The goal is a minimum optical phonon frequency of 138.98 cm⁻¹ for Si3Ge (P-4m2), within 0.40 cm⁻¹. We change the biaxial strain in the (100) plane and calculate the minimum optical phonon frequency with r2SCAN, using VASP. Only the settings 0, +1.2, +2.4 and +3.6 % can be used for the runs.

Run 1 is at 0 %. We get 132.44 cm⁻¹.
Our first run took an end setting. The value came out too low. So we can only move in one direction. We try +2.4 % and get 138.85 cm⁻¹.
This lies within the tolerance. The search took two runs.